In this example, the share of Si replaced by Sn is sought at which the formation energy of ZrSi3O8 (Fmm2) reaches -1.856 eV/atom, within 0.080 eV/atom. The question is answered by calculations with PBE in CP2K 2026.2. The choice of settings is limited, since a run can be set up only at 0, 33.3, 66.7 and 100 %.

To begin with, a calculation is made at 100 %. It gives -1.638 eV/atom. The search was started at an extreme setting, and the result came out too high. Only one direction is left open. With 33.3 %, the next run yields -2.502 eV/atom. Since the target falls between the values found at 33.3 % and 100 %, a setting between them is chosen next: 66.7 %. This gives -2.059 eV/atom. The target of -1.856 eV/atom lies between the results for the neighbouring settings 66.7 % and 100 %, but neither result is within the tolerance. No setting meets the target. The closest is 66.7 %, with -2.059 eV/atom. A straight line between the two results reaches the target at about 83 %.